At which pressure does the lattice parameter a of NbBr2Cl2 (Cm) come to 11.744 Å, within 0.050 Å? Calculations with PET-OMat-S+D3(BJ) in UPET answer this. No values are stored for settings other than 0, 1.5, 3 and 6 GPa.

First, at 0 GPa: 12.173 Å.

So far the result is too high, and pressure usually shortens the lattice parameters. This points to 1.5 GPa as the next setting. It gives 11.720 Å.

With the target of 11.744 Å met within the tolerance, the search ends.